We search for the thickness of a film with (110) faces that brings the ionisation energy of SrTe (rock salt) to 4.715 eV ± 0.020 eV. All runs use HSE06+D3(BJ) in VASP. Structures were taken from an earlier relaxation with PBEsol. Runs are possible only at 4.7, 9.4, 14 and 18.7 Å.

At 18.7 Å, the first run gives 4.635 eV. The starting setting was at the edge of the range, and its value is too low. So the search can only move one way. Next is 14 Å, with a result of 4.643 eV. That moved toward the target but fell short. At 9.4 Å, further on, the result is 4.713 eV. This value is within the tolerance of the target. The search took three runs in total.